The question is which biaxial strain in the (11-20) plane brings the volume per atom of NbCrCN (P3m1) to 9.81 Å³, within 0.02 Å³. It is answered with r2SCAN in VASP. The data set covers 0, +1, +2 and +3 % and no other settings.

The first run, at 0 %, gives 9.68 Å³. The current value is too low. The next setting is +1 %, because stretching a crystal usually gives it more volume. The result is 9.81 Å³. This is close enough to 9.81 Å³. The search is complete.